## Finding the biaxial strain in the (100) plane that gives Sr3ZrHfTiO9 (Amm2) a chosen strain normal to the plane

Which biaxial strain in the (100) plane gives Sr3ZrHfTiO9 (Amm2) a strain normal to the plane of 0.92 %, within 0.09 %? We find out by calculation with LDA in VASP 6.6.1. Only the settings -1.5, -0.75, +0.75 and +1.5 % are open to us.

At -0.75 %, the first run yields 0.46 %. At this point the value is too low. A known fact helps here: a crystal that is stretched in a plane usually gets thinner across it. It points the search toward -1.5 %. The value for -1.5 % is 0.90 %. This falls within the tolerance. No further runs are needed.